## NbSe2 (P-6m2): finding the number of layers that gives a chosen work function

I looked for the number of layers at which NbSe2 (P-6m2) has a work function of 5.596 eV, allowing 0.005 eV either way, and used PBE+D3(BJ) in GPAW for every run. The available settings are 1, 2, 3 and 5 layers. No runs are possible between or beyond these values.

My first run was at 2 layers. It gave 5.564 eV. The result lies below the target, but one run says nothing about the direction, so I added a run at 5 layers. That gave 5.594 eV. Since this lies within the tolerance, no further runs were needed. The search took two runs in total.